## Which of the crystals that contain titanium has the wanted mean nearest-neighbour distance?

Among 8 crystals that contain titanium, one with a mean nearest-neighbour distance of 2.66 Å, within 0.02 Å, is wanted. The calculations are done with r2SCAN+D3(BJ) in the unnamed code, candidate by candidate.

The following table shows the known mean atomic mass of each candidate.

```
candidate          mean atomic mass (u)
TiO2 (I4_1/amd)                    26.6
BaTiSe3 (P4mm)                     84.4
Ti4Te5S3 (Cm)                      77.1
BaTiS3 (P4mm)                      56.3
BaTiO3 (P4mm)                      46.6
CaTiO3 (I4/mcm)                    27.2
Ti2Sn2SeS7 (P3m1)                  53.0
TiMoSe2S2 (P3m1)                   61.0
```

We can narrow the search with a trend seen in earlier results for crystals that contain titanium: those with a higher mean atomic mass mostly also have a larger mean nearest-neighbour distance.

We begin with BaTiS3. Its mean nearest-neighbour distance comes out as 2.53 Å. Since the result is below the target, we look for a higher mean atomic mass. TiMoSe2S2, at 61.0 u, gives 2.46 Å. For TiMoSe2S2, the value moved away from the target, contrary to the rule of thumb. This shows that the mean atomic mass does not decide everything, and we continue. Since the result is below the target, we look for a higher mean atomic mass. Ti4Te5S3, at 77.1 u, gives 2.55 Å. That is too low. Moving to a higher mean atomic mass, we take BaTiSe3, whose mean atomic mass is 84.4 u. Its result is 2.65 Å. That is close enough to 2.66 Å, and the search among the crystals is complete.